The task is to find, among 16 crystals of two elements, one with an isotopically pure lattice thermal conductivity at 300 K of 25.60 W/(m K), within 5.00 W/(m K). Candidates are calculated one by one with PET-MAD-S 1.6+D3(BJ) in UPET. The mean atomic mass is known for every candidate. It is given below:

```
candidate,structure,mean atomic mass (u)
ZnO,zinc blende,40.69
InP,wurtzite,72.90
CdTe,zinc blende,120.00
SnS2,CdI2 type,60.94
CaF2,fluorite,26.02
BeS,P-3m1,20.54
SiO2,rutile,20.03
SiC,zinc blende,20.05
BSe,P-3m1,44.89
NaF,rock salt,20.99
Al2O3,R-3c,20.39
SrO,rock salt,51.81
MgTe,zinc blende,75.95
Rb2S,antifluorite,67.67
SbP5,Cm,46.10
AlAs,zinc blende,50.95
```

Earlier results for crystals of two elements show that a higher mean atomic mass mostly goes with a lower isotopically pure lattice thermal conductivity at 300 K. This guides the choice among these candidates.

We start with SnS2, which gives 10.46 W/(m K). The result is below the target, so we pick a crystal with a lower mean atomic mass. This is SrO, with 51.81 u. It yields 15.11 W/(m K). The last two results, joined by a straight line, suggest a mean atomic mass of about 31.21 u. Next is CaF2, whose mean atomic mass of 26.02 u comes nearest. It gives 9.59 W/(m K). The result for CaF2 moved away from the target, against the rule of thumb. So the mean atomic mass is not all that counts. The search continues. Since the result is too low, the next choice is NaF, with a lower mean atomic mass of 20.99 u. The calculation gives 24.22 W/(m K). This is within the tolerance. The search is complete.